Which of the 15 crystals that contain hafnium has a formation energy within 0.10 eV/atom of -1.79 eV/atom? I calculated the candidates in turn with PBEsol, using Quantum ESPRESSO. The table below gives the mean nearest-neighbour distance of the candidates, taken from earlier calculations.

```
candidate   structure  mean nearest-neighbour distance (Å)
HfSiS          P4/nmm                                2.584
Hf5As4C          R-3m                                2.571
Hf5CN4           I4/m                                2.249
ZrHfC2           R-3m                                2.314
KCaHfNbO6       F-43m                                2.155
HfTiS4         P2_1/m                                2.466
Hf5AlSiC3         R3m                                2.376
HfAlIrRu        F-43m                                2.693
ZrHf3O8         Pm-3m                                2.180
HfTa3Si4         Pmmn                                2.596
Sr2HfRuO6      P4/mmm                                2.145
Hf3Pt        P6_3/mmc                                2.892
HfNbCN         I4_1md                                2.211
Ba2SrHf3O9     P4/mmm                                2.235
Zr2HfC2N         P3m1                                2.284
```

Earlier results for crystals that contain hafnium show that those with a larger mean nearest-neighbour distance mostly also have a higher formation energy, and this is used to guide the choice of candidates. The first candidate is ZrHfC2, with a calculated formation energy of -0.98 eV/atom. Since the result is above the target, I chose a crystal with a smaller mean nearest-neighbour distance, namely KCaHfNbO6 (2.155 Å), which gave -2.97 eV/atom. Draw a straight line through the last two points. It reaches the target at a mean nearest-neighbour distance of roughly 2.249 Å. Hf5CN4, at 2.249 Å, is the closest match left. It gives -1.80 eV/atom. The result agrees with -1.79 eV/atom, which identifies this crystal as the one sought.